So, for Ti3CN2 (Immm), we're looking for the biaxial strain in the (001) plane where the volume per atom comes out at 9.152 Å³, within 0.020 Å³. Each run is a PET-OMAD-S calculation in UPET. Before guessing, remember that the setting can only be -2.4, -1.6, -0.8 and 0 %, because those are the runs we are able to do.

At −0.8 %, the first calculation comes out at 9.359 Å³. We are too high at this point. The physics helps here: stretching a crystal usually gives it more volume. So we move to −1.6 %, and that gives 9.256 Å³. A linear estimate from the last two runs points to about −2.41 %. Taking the nearest available setting, −2.4 %, we get 9.152 Å³. That is within the tolerance, so we stop.